# Tuning the volume per atom of Sr2TiO4 (I4/mmm) by pressure

The task in this entry is to find the pressure at which the volume per atom of Sr2TiO4 (I4/mmm) comes to 13.41 Å³, with a tolerance of 0.04 Å³. I use WC in SIESTA. Calculations can be done at 0, 2, 4, 6 and 8 GPa and at no other settings.

The first run, at 4 GPa, gives 13.12 Å³. Because pressure lowers the volume per atom, a value that is too low tells me which side to search. I choose 0 GPa and obtain 13.49 Å³. The target lies between the results at 0 GPa and 4 GPa, so I run next at 2 GPa, between the two. It gives 13.30 Å³. Since the settings 0 GPa and 2 GPa are adjacent and bracket 13.41 Å³ without either coming within the tolerance, no setting satisfies the target. I take 0 GPa, with 13.49 Å³, as the closest result. Linear interpolation between the two suggests about 0.8 GPa.